How the volume per atom of Al3B2AsN6 (P3m1) depends on pressure: status of the search

This part concerns Al3B2AsN6 (P3m1). Using rev-vdW-DF2 calculations in VASP, I search for the pressure at which its volume per atom is 9.425 Å³, give or take 0.020 Å³. For this question I am limited to the settings 0, 1.5, 3 and 6 GPa, and I cannot place runs between them.

At 3 GPa I get 9.338 Å³.

The value so far was too low. Since pressure lowers the volume per atom, I moved to 1.5 GPa, on the side this points to, and obtained 9.421 Å³. With that, the target of 9.425 Å³ is met within the tolerance, after two runs in total.